Search over pressure for Ba2Hf2Te3Se3 (P-6m2). Target lattice parameter c: 6.470 Å within 0.010 Å. Each run is a PBE calculation in VASP. Calculations can be done for 0, 1, 2, 3 and 4 GPa and for no other settings.

First setting 0 GPa. The value comes out as 6.529 Å. Current value: too high. Since pressure usually shortens the lattice parameters, the search moves toward 2 GPa. The run at 2 GPa gives 6.410 Å. By a straight line through the last two results, the target lies near 1.0 GPa. 1 GPa is the closest setting available. It yields 6.465 Å. This is close enough. The search is complete after three runs.